### A search for a target mean nearest-neighbour distance of Ag2Pd (Immm) by adjusting the pressure

At which pressure does the mean nearest-neighbour distance of Ag2Pd (Immm) come to 2.802 Å, within 0.003 Å? This is answered with calculations using PBE in SIESTA 5.4.2. The choice is limited to 0, 3, 6 and 9 GPa, because runs were possible only at these settings.

We start at 0 GPa, which gives 2.864 Å.

Up to this point the value was too high. It is known that pressure usually brings the atoms closer together, so the search moved to 3 GPa and obtained 2.841 Å.

A linear estimate from the last two runs puts the target at about 8.1 GPa, so the next run is at 9 GPa, the nearest setting available. It gives 2.804 Å.

This meets the target within the tolerance, which ended the search.